## Dependence of the lattice parameter a of NiSi (P2_13) on share of Ni replaced by Al

Sought: the share of Ni replaced by Al that gives NiSi (P2_13) a lattice parameter a of 4.56 Å ± 0.01 Å. Method: PBEsol. Program: VASP 6.6.1. Calculations are available only at 0, 6.25, 12.5 and 25 %.

Run 1: 25 %, result 4.68 Å. Run 1 was placed at a boundary setting and returned a value above the target. All remaining candidates lie on one side of it. The next run, at 6.25 %, returned 4.51 Å. By a linear estimate from the two latest runs, the target lies at about 11.8 %. The run is made at 12.5 %, the nearest possible setting, and gives 4.56 Å. This is within the tolerance of the target, and the search ends.